A prescribed volume per atom for NaCl (rock salt) and the share of Cl replaced by Br required to reach it

It is asked at which share of Cl replaced by Br the volume per atom of NaCl (rock salt) reaches 25.493 Å³, within 0.200 Å³. The question is answered by calculations with PBEsol in GPAW. The settings open to calculation are restricted to 0, 25, 50, 75 and 100 %.

At 25 %, the first run yields 22.939 Å³. The result lies below the target, and one run does not indicate the direction of change. A second run is therefore made at 0 %, giving 21.820 Å³.

A straight line through the last two runs reaches the target at about 82 %. The nearest available setting is 75 %, which gives 25.042 Å³. The change was in the right sense but insufficient. A run further on, at 100 %, follows and yields 26.029 Å³. Although the results for the neighbouring settings 75 % and 100 % lie on either side of the target of 25.493 Å³, both fall outside the tolerance. The best available result is therefore that for 75 %, namely 25.042 Å³. If the result is assumed to vary linearly between 75 % and 100 %, the target corresponds to about 86 %.

The complete set of runs discussed above is given in the table that follows, arranged in the order of execution.

```json
[
  {"share replaced (%)": 25, "volume per atom (Å³)": 22.939},
  {"share replaced (%)": 0, "volume per atom (Å³)": 21.820},
  {"share replaced (%)": 75, "volume per atom (Å³)": 25.042},
  {"share replaced (%)": 100, "volume per atom (Å³)": 26.029}
]
```